To identify the biaxial strain in the (001) plane giving a density of 10.825 g/cm³ (tolerance 0.010 g/cm³) for WSiGe (I4mm), we performed PBE calculations in GPAW 26.7.0 at several settings. Runs are available at 0, +0.5, +1 and +1.5 % and at no other settings.

A calculation at +1 % gives a value of 10.652 g/cm³.

Given that stretching a crystal usually lowers its density, and that the value found so far is too low, the search continues at 0 %. The result there is 10.820 g/cm³. This lies within the tolerance, and the search ends here.